Screening crystals of two elements by bulk modulus

I look for a bulk modulus of 67.2 GPa, within 10.0 GPa, among 14 crystals of two elements. The calculations are done with r2SCAN in the unnamed plane-wave code, one crystal at a time.

For each candidate the volume per atom is already available from earlier calculations. I list them here.

```json
[
  {"candidate": "ZnF2 (rutile)", "volume per atom (Å³)": 11.5},
  {"candidate": "TaN (P-6m2)", "volume per atom (Å³)": 10.8},
  {"candidate": "GaAs (P4/mmm)", "volume per atom (Å³)": 18.6},
  {"candidate": "SnO (P4/nmm)", "volume per atom (Å³)": 17.9},
  {"candidate": "NiO2 (R-3m)", "volume per atom (Å³)": 10.3},
  {"candidate": "VN (rock salt)", "volume per atom (Å³)": 8.6},
  {"candidate": "GeO2 (rutile)", "volume per atom (Å³)": 9.3},
  {"candidate": "ZnTe (zinc blende)", "volume per atom (Å³)": 28.6},
  {"candidate": "BaS3 (P-42_1m)", "volume per atom (Å³)": 25.2},
  {"candidate": "TiSi2 (Fddd)", "volume per atom (Å³)": 14.0},
  {"candidate": "MoGe2 (I4/mmm)", "volume per atom (Å³)": 15.0},
  {"candidate": "YCu (CsCl type)", "volume per atom (Å³)": 20.8},
  {"candidate": "Mn3Si (Fm-3m)", "volume per atom (Å³)": 12.2},
  {"candidate": "Be2C (antifluorite)", "volume per atom (Å³)": 6.7}
]
```

For crystals of two elements, I know from earlier results that the bulk modulus mostly falls as the volume per atom rises. Where I need a lower bulk modulus, I pick a candidate whose volume per atom is larger. Starting with BaS3, I get 38.0 GPa. Since the value lies below the target, I choose a crystal with a smaller volume per atom. This is YCu (20.8 Å³), which gives 74.9 GPa. The result lies within the tolerance of the target, which makes this the crystal I wanted.